To find the biaxial strain in the (001) plane that gives CdSO4 (Pmn2_1) a minimum direct gap of 6.026 eV within 0.020 eV, I ran PBE0@PBE calculations in GPAW 26.7.0. These values rest on structures relaxed with PBE. Settings other than -1.5, 0, +1.5 and +3 % cannot be run.

The first run, at 0 %, gives 5.899 eV.

The value lies below the target. To learn which way to go, a second run was made at −1.5 %, giving 6.017 eV. This lies within the tolerance of the target, which ends the search.